Runs with PBE in SIESTA 5.4.2 were carried out on TiC (rock salt) to find the strain along [001] under uniaxial stress that gives a volume per atom of 10.25 Å³, within 0.01 Å³. For this question, results can be obtained at -2, -1, 0, +1 and +2 % only.

A first run was made at 0 %, giving 10.21 Å³. With the value so far being too low, the search is moved towards +1 %, because stretching a crystal usually gives it more volume. This run gives 10.27 Å³. The search is concluded without a suitable setting being found. The target, 10.25 Å³, falls between the results for 0 % and +1 %, but both lie outside the tolerance. The best result is 10.27 Å³, obtained with +1 %, and the target would be reached at about +0.7 % by linear interpolation.